Among 14 crystals that contain nitrogen, we seek a shear modulus of 60.3 GPa, within 2.0 GPa. Each trial is one SevenNet-l3i5 calculation in SevenNet. From earlier calculations, the candidates have the following values of formation energy.

| candidate | formation energy (eV/atom) |
|---|---|
| Al4SeCN2 (I-42m) | −0.756 |
| ZrVN2 (P-3m1) | −1.107 |
| ZrHf2NbN4 (I-4m2) | −1.577 |
| YSc2AlN4 (P2/m) | −1.535 |
| GaIn3N4 (P3m1) | −0.042 |
| Al3GaPN3 (Pm) | −0.827 |
| Al3AsPN (P3m1) | −0.546 |
| Ti3MoN2 (Imm2) | −1.112 |
| Ge3N4 (I-43d) | −0.036 |
| YSc2In2N5 (P1) | −0.993 |
| Si2Ge3SnN8 (Pm) | −0.285 |
| Ga3In2N5 (C2) | −0.251 |
| HfTi3N4 (Pm-3m) | −1.753 |
| Ti2TaMoCN3 (P3m1) | −0.889 |

Earlier results for crystals that contain nitrogen show that a higher formation energy mostly goes with a lower shear modulus. This guides the choice.

The first candidate is Al3AsPN, with a shear modulus of 27.6 GPa.

To bring the value up, we choose a lower formation energy. Ti3MoN2 has −1.112 eV/atom and gives 88.0 GPa.

Linear estimate from the last two results: a formation energy of about −0.852 eV/atom. The closest remaining candidate is Al3GaPN3, at −0.827 eV/atom. It gives 64.8 GPa.

By a straight line through the last two points, the target needs a formation energy near −0.772 eV/atom. Al4SeCN2, with −0.756 eV/atom, is closest among the rest and yields 60.5 GPa.

This is the crystal sought, found after four runs.